**Finding the pressure that sets the lattice parameter a of VPtS4 (P2/m)**

The lattice parameter a of VPtS4 (P2/m) should come to 5.012 Å, give or take 0.010 Å. We vary the pressure and compute the lattice parameter a with PBE+D3(BJ) in VASP 6.6.1. Calculations exist for 0, 0.5, 1 and 2 GPa and for no other settings.

A first calculation at 0 GPa returns 5.121 Å. The value so far is too high. Since pressure usually shortens the lattice parameters, the next setting is 0.5 GPa. It gives 5.081 Å. From the last two runs, a straight line hits the target at roughly 1.36 GPa. At 1 GPa, the closest setting, the result is 5.047 Å. The last step went the right way but not far enough. The next run, at 2 GPa, gives 4.990 Å. No setting meets the target. 1 GPa and 2 GPa are neighbours, and the target of 5.012 Å lies between their results. Neither is within the tolerance. The closest is 2 GPa, with 4.990 Å. A straight line between the two reaches 5.012 Å at about 1.61 GPa.